## Selecting from crystals with the zinc-blende structure by density

Sought: a crystal among 14 crystals with the zinc-blende structure with a density of 2.25 g/cm³, to within 0.40 g/cm³. Calculations use PBE in VASP, one candidate after another.

The mean atomic mass of each candidate is already known:

| candidate | mean atomic mass (u) |
|---|---|
| KI | 83 |
| GdN | 86 |
| PtAs | 135 |
| GeS | 52 |
| PtC | 104 |
| GaBi | 139 |
| IrBi | 201 |
| TaTl | 193 |
| AuBi | 203 |
| WTe | 156 |
| CdP | 72 |
| BeS | 21 |
| BaS | 85 |
| IrS | 112 |

Within crystals with the zinc-blende structure, mean atomic mass and density mostly rise together in earlier results, with a higher mean atomic mass giving a higher density. This guides which candidate comes next.

1. Calculated first, PtAs gives a density of 10.07 g/cm³.
2. Too high, so the search moves to a lower mean atomic mass. BeS, at 21 u, gives 2.35 g/cm³.

This crystal is the one that was looked for, so the search ends here.